**Which biaxial strain in the (10-10) plane gives Ru (hcp) the maximum zone-centre phonon frequency without LO shift we want?**

Using PET-OMat-S in UPET, we search for the biaxial strain in the (10-10) plane at which the maximum zone-centre phonon frequency without LO shift of Ru (hcp) equals 284.9 cm⁻¹ within 2.0 cm⁻¹. In this exercise, calculations are limited to -2.4, -1.6, -0.8 and 0 %.

At 0 %, the first calculation gives 247.3 cm⁻¹. Our first run sat at the end of the range of settings, and its value came out too low. Only settings on one side remain, so we try -0.8 % next, which gives 260.3 cm⁻¹. A straight line through the last two runs reaches the target at about -2.31 %. The nearest available setting is -2.4 %, which gives 284.9 cm⁻¹. This is within the tolerance, so the search ends here.